Share of Sn replaced by Pb and the lattice parameter a of BaSnS2 (P2_1/c)

In this example, runs with PBE in VASP 6.6.1 are made at different settings of share of Sn replaced by Pb until the lattice parameter a of BaSnS2 (P2_1/c) lies within 0.0060 Å of 6.2787 Å. The admissible settings are 0, 25, 50, 75 and 100 %, and no values between them are computed.

A first calculation at 25 % gives 6.2144 Å. The value is below the target. Since a single point gives no direction, a second run follows at 0 %. It gives 6.1799 Å. A linear estimate gives about 72 %. The next run uses the nearest available setting, 75 %, and yields 6.2779 Å. This meets the target of 6.2787 Å within the tolerance. The search is complete.